This memo describes a search for the pressure at which TaNb3C4 (C2/m) has a mean nearest-neighbour distance of 2.222 Å, with a tolerance of 0.001 Å. The calculations use r2SCAN in VASP 6.6.1. Only the following settings can be evaluated: 0, 1.5, 3 and 4.5 GPa.

An initial run is made at 0 GPa and gives 2.232 Å. At this stage the result is too high. It is known that pressure usually brings the atoms closer together. The search therefore moves to 3 GPa, where the value is 2.225 Å.

From a straight line through the previous two points, the target should be reached at roughly 4.3 GPa. The next run, at 4.5 GPa, gives 2.222 Å. This meets the tolerance, and the search is complete after three runs.